# Searching among crystals that contain scandium for a target maximum zone-centre phonon frequency without LO shift

Which of 12 crystals that contain scandium has a maximum zone-centre phonon frequency without LO shift of 316.88 cm⁻¹, within 20.00 cm⁻¹? The maximum zone-centre phonon frequency without LO shift is calculated for one candidate at a time with PBEsol in VASP.

Values of the mean nearest-neighbour distance are already available for all candidates from earlier calculations and are summarized in the following table.

| candidate | structure | mean nearest-neighbour distance (Å) |
|---|---|---|
| ScAlIn2N4 | P3m1 | 2.04 |
| ScSb | rock salt | 2.90 |
| Sc2GeS | R-3m | 2.64 |
| ScCuTeO | Pmm2 | 2.18 |
| Ba2ScTaO6 | Fm-3m | 2.19 |
| Sc2O3 | R-3c | 2.06 |
| Ba2ScTaO6 | Pmm2 | 2.16 |
| YSc2In2N5 | Immm | 2.28 |
| ScInCu2O4 | C2/m | 1.90 |
| Sc3InO | Pm-3m | 2.38 |
| Sc2AlInO6 | R3 | 1.98 |
| Sr2ScVO6 | I4/m | 2.04 |

The choice of the next candidate follows a tendency seen in earlier results for crystals that contain scandium, where a larger mean nearest-neighbour distance mostly goes with a lower maximum zone-centre phonon frequency without LO shift. Starting with ScCuTeO, we obtain a maximum zone-centre phonon frequency without LO shift of 436.85 cm⁻¹. Because this is too high, the search moves to Sc3InO, a crystal with a larger mean nearest-neighbour distance of 2.38 Å. Its result is 470.97 cm⁻¹. With Sc3InO, the value moves away from the target rather than toward it, showing that the mean nearest-neighbour distance is not the only factor. The search goes on. Since the result is too high, the next candidate should have a larger mean nearest-neighbour distance. We choose Sc2GeS, with 2.64 Å, and obtain 304.19 cm⁻¹. The search thus ends with this crystal, which meets the target within the tolerance.